We look for a crystal with a formation energy of -3.289 eV/atom, within 0.100 eV/atom, among 10 crystals of space group P4/mbm, calculating one candidate after another with PBEsol in Quantum ESPRESSO 7.5.

What we do know beforehand is the mean atomic mass of every candidate, as follows.

```
candidate  mean atomic mass (u)
KScI2N2                   60.98
Ta3Cd2                   153.53
Sr2NbRuO6                 46.52
SrNbO3                    45.70
Zr3Ga2                    82.62
NaTaO3                    50.39
LiTaO3                    47.18
Y3Au2                    132.13
Sr2ZrTiO6                 41.03
SrTiO3                    36.70
```

Earlier results for crystals of space group P4/mbm show that those with a higher mean atomic mass mostly have a higher formation energy as well, which helps to guide the choice. First up is Y3Au2: its formation energy comes out at -0.719 eV/atom. The last result is too high. Going to a lower mean atomic mass means KScI2N2, with 60.98 u, and its result is -1.034 eV/atom. To bring the value down, the next choice has a lower mean atomic mass: Sr2ZrTiO6, at 41.03 u, giving -3.325 eV/atom. This crystal is the one the search set out to find.